# Effect of biaxial strain in the (111) plane on the strain normal to the plane of SrH2 (fluorite)

At which biaxial strain in the (111) plane does the strain normal to the plane of SrH2 (fluorite) reach 1.34 %, within 0.10 %? Calculations with SevenNet-0+D3(BJ) in SevenNet answer this question. At present, runs can be set up at -2.4, -1.2, +1.2 and +2.4 % only.

At -1.2 %, the first run gives 0.67 %. So far the value is too low. Since a crystal that is stretched in a plane usually gets thinner across it, the next setting lies on the side that corrects this, and -2.4 % gives 1.32 %. The target of 1.34 % is met within the tolerance, and no further runs are needed.